### A survey of crystals that contain aluminium in pursuit of a target effective hole mass

The task is to find, among 13 crystals that contain aluminium, one whose effective hole mass equals 0.16 mₑ to within 0.03 mₑ. Candidates are calculated one after another with PBE, using VASP 6.6.1.

Earlier calculations provide the band gap of each candidate, as listed below.

<table>
<tr><th>candidate</th><th>structure</th><th>band gap (eV)</th></tr>
<tr><td>AlGaCu2S4</td><td>I-4</td><td>1.125</td></tr>
<tr><td>Sr4AlSbO8</td><td>C2/m</td><td>2.492</td></tr>
<tr><td>Al6GaAs6N</td><td>Imm2</td><td>0.959</td></tr>
<tr><td>Sc2AlGaB2N6</td><td>Cm</td><td>2.121</td></tr>
<tr><td>AlGaIn4N6</td><td>Cm</td><td>0.353</td></tr>
<tr><td>Al3GaH12</td><td>R-3m</td><td>2.016</td></tr>
<tr><td>ZnAl2S4</td><td>spinel</td><td>2.493</td></tr>
<tr><td>Al3B2As3P2</td><td>R3m</td><td>0.625</td></tr>
<tr><td>Al5AsP4</td><td>I-4m2</td><td>1.525</td></tr>
<tr><td>AlGa4P5</td><td>R3m</td><td>1.624</td></tr>
<tr><td>LaSc2AlN4</td><td>P2/m</td><td>0.373</td></tr>
<tr><td>Sc4Al3N7</td><td>C2/m</td><td>0.636</td></tr>
<tr><td>ScAlGaN3</td><td>C2/c</td><td>1.980</td></tr>
</table>

In crystals that contain aluminium, as earlier calculations show, a larger band gap mostly coincides with a larger effective hole mass. The search takes this tendency as its guide. For Al3B2As3P2, the first crystal examined, the result is 0.29 mₑ. Since the value is too high, the next candidate should have a smaller band gap. LaSc2AlN4, with 0.373 eV, gives 0.41 mₑ. The outcome for LaSc2AlN4 runs against the rule of thumb and takes the value away from the target. Other factors besides the band gap must play a part, and the search continues. With the value above the target, AlGaIn4N6 is chosen for its smaller band gap of 0.353 eV. Its result is 0.15 mₑ. This crystal fulfils the requirement, and no further candidates need to be examined.